Calculations with PBEsol in VASP determine the pressure at which AlGa7N8 (Cm) has a volume per atom of 11.012 Å³, to within 0.020 Å³. The available settings are limited to 0, 2, 4, 6 and 8 GPa.

Starting at 0 GPa, the calculation gives 11.247 Å³.

Pressure lowers the volume per atom. With the value too high, the next run uses 4 GPa and gives 11.023 Å³.

The target was 11.012 Å³. This result is within tolerance, and the search stops here.